Matching a wanted shear modulus within crystals that contain sodium

Which of 14 crystals that contain sodium has a shear modulus of 67.9 GPa, within 3.0 GPa? The shear modulus is calculated for one candidate at a time with MACE-MPA-0 in MACE.

The table lists the formation energy of every candidate, taken from earlier calculations.

```
candidate           formation energy (eV/atom)
NaLi5MnCl8 (Immm)                      -1.7695
NaLaSn2O6 (P4/mmm)                     -2.2345
Na2Pt4Se3S3 (Cm)                       -0.5934
NaInO (P4/mmm)                         -1.0458
NaLi4Ag3S4 (P-43m)                     -0.7948
Na2BeSiO4 (Pc)                         -2.5920
NaGaCd2 (F-43m)                        -0.0522
NaLaZr2O6 (P4/mmm)                     -3.2548
NaLiNbO2 (P3m1)                        -1.7478
Na4Mg2Se3S (Fmm2)                      -1.0977
NaLuO2 (I4_1/amd)                      -3.0079
Cs2NaLiSiO4 (P1)                       -2.1858
NaLiAg2O2 (C2/c)                       -0.9218
NaLaZr2O6 (Cmmm)                       -3.2444
```

For crystals that contain sodium, previous calculations show a trend: as the formation energy rises, the shear modulus mostly falls. A higher formation energy therefore suggests a lower shear modulus.

First comes NaLaZr2O6 (Cmmm), whose shear modulus is 81.5 GPa.

The last value is too high. A higher formation energy points to Na2BeSiO4, at -2.5920 eV/atom, which gives 53.7 GPa.

A straight line through the last two results puts the target at a formation energy of about -2.9252 eV/atom. Of the remaining candidates, NaLuO2 comes nearest, with -3.0079 eV/atom, and it gives 65.8 GPa.

With a value this close to the target of 67.9 GPa, this crystal is the answer, found after three runs.